The task is to pick, from 14 crystals that contain aluminium, a crystal whose band gap is 4.9 eV, within 0.2 eV. The band gap is computed with PBEsol+D3 in GPAW, one candidate after another. For the structures themselves, a relaxation with PBEsol was done first, and these calculations start from it.

Each candidate's mean atomic mass is known beforehand and shown below.

```
candidate   structure  mean atomic mass (u)
Al2GaIn3N6         Cm                 46.02
Al3InN4         Pm-3m                 31.47
Al2Ga6As7P       P3m1                 64.23
Al2Te3         I4_1md                 87.35
AlN          wurtzite                 20.49
MgAl2O4        spinel                 20.32
MgAlGaO4         Imma                 26.43
AlGaIn2Se6         R3                 80.02
SrMg2Al        P4/mmm                 40.80
Al3GaO6           R-3                 24.67
Al3BAs4          Amm2                 48.93
AlGa5PN5           Cm                 39.72
AlGaAsP        Pmc2_1                 50.65
Al6SbAs4P          Cm                 51.19
```

To choose the next candidate, it helps that for crystals that contain aluminium a higher mean atomic mass has mostly gone with a smaller band gap in earlier results.

I started with AlGaIn2Se6, whose band gap comes out as 0.0 eV. That falls short, so the next candidate is Al3GaO6, with a lower mean atomic mass of 24.67 u. Its result is 4.8 eV. With this result the crystal counts as a match for 4.9 eV, and no further candidates need to be checked.